This search looks for the share of Ta replaced by Nb that gives TaNO (P2_1/c) a lattice parameter c of 5.222 Å, to within 0.002 Å. Each run is a PET-OMat-S calculation in UPET. The possible settings are 0, 25, 75 and 100 %. Values between them were not calculated.

The search starts at 0 %. This gives 5.211 Å. A result that is too low at an extreme setting leaves settings on one side only. The search therefore continued with 25 %. This run gave 5.221 Å. This is close enough to the target. The search took two runs in all.